### The formation energy of crystals of space group Cc that contain phosphorus compared with a target value

Using PBEsol in VASP, we calculate the formation energy of 12 crystals of space group Cc that contain phosphorus one by one until one reaches -1.029 eV/atom, within 0.040 eV/atom. Earlier calculations give the volume per atom for every candidate, as listed below.

| candidate | volume per atom (Å³) |
|---|---|
| AlTlAsP | 24.72 |
| Ga3AsP2 | 20.89 |
| In3AsP2 | 26.29 |
| Nb4AsP3 | 15.93 |
| AlBiAsP | 24.18 |
| Nb3AsP2 | 16.06 |
| Al3AsP2 | 21.24 |
| TaNb3P4 | 15.52 |
| Al2GaP3 | 20.35 |
| Ge2PNO | 16.38 |
| VPO5 | 11.71 |
| Al2AsP | 21.65 |

For crystals of space group Cc that contain phosphorus, previous results suggest a simple guide: where the volume per atom is larger, the formation energy is mostly higher as well. The candidates are picked with this in mind. For Al2AsP, the first candidate, the calculated formation energy is -0.500 eV/atom. The value is too high. A smaller volume per atom should help, so Ge2PNO (16.38 Å³) is next. Its result is -0.439 eV/atom. Contrary to the rule of thumb, Ge2PNO takes the value further from the target. Clearly the volume per atom is not the only factor, and we go on. Since the result lies above the target, we turn to a crystal with a smaller volume per atom. This is VPO5, at 11.71 Å³, and it gives -2.336 eV/atom. A straight line through the last two results puts the target at a volume per atom of about 14.93 Å³. Of the candidates left, TaNb3P4 comes nearest (15.52 Å³), and it gives -1.082 eV/atom. The last two points, on a straight line, reach the target at a volume per atom near 15.68 Å³. The nearest candidate still untried is Nb4AsP3 (15.93 Å³), which gives -1.007 eV/atom. This crystal is the one that was looked for, so the search ends here.